Matching a wanted mean nearest-neighbour distance within a set of crystals of three elements

We want to find, among 14 crystals of three elements, a crystal whose mean nearest-neighbour distance is 2.5896 Å, allowing 0.0400 Å. The mean nearest-neighbour distance is calculated for one candidate after another with PBE+D3 in GPAW. We already know the mean atomic mass of all candidates, as follows.

```
candidate,structure,mean atomic mass (u)
InAuO,Cmme,109.26
Al4Se3S,P3m1,47.11
Li2SnPb,P4/mmm,84.95
AlGaTe2,P3m1,87.98
GaInS3,R32,56.14
AlBN2,P-6m2,16.45
Mg3ZnO4,Pm-3m,25.29
Ga4As3N,P-43m,64.71
Ga3SbP2,P3m1,65.48
MgGeN2,R3m,31.24
Cd2HgTe3,P3m1,134.70
GaAlP2,P3m1,39.66
In2SbP,P-4m2,95.59
Li2InPb,P4/mmm,83.97
```

For crystals of three elements, earlier results suggest that where the mean atomic mass is higher, the mean nearest-neighbour distance is mostly larger as well. That points us toward the next candidate.

The first candidate is MgGeN2, and its mean nearest-neighbour distance comes out as 1.8911 Å. We are below the target, so we move to a higher mean atomic mass and take In2SbP (95.59 u). The result is 2.6554 Å. The straight line through the two most recent results meets the target at a mean atomic mass near 90.05 u. So AlGaTe2 is next, at 87.98 u, and it gives 2.5885 Å. That matches the target of 2.5896 Å, so this crystal is the one sought.